Sought: the shear strain between [001] and [100] at which TiCu (P4/nmm) has a mean nearest-neighbour distance of 2.536 Å, within 0.001 Å. Calculated with LDA in CP2K. Runs are possible only at the following settings: 0, +0.75, +1.5 and +2.25 %.

Starting at 0 % gives 2.543 Å. The result of the first run, made at an end of the range, is too high. Only settings on one side are left, and +0.75 % comes next, giving 2.536 Å. That is close enough to the target, so the search stops here.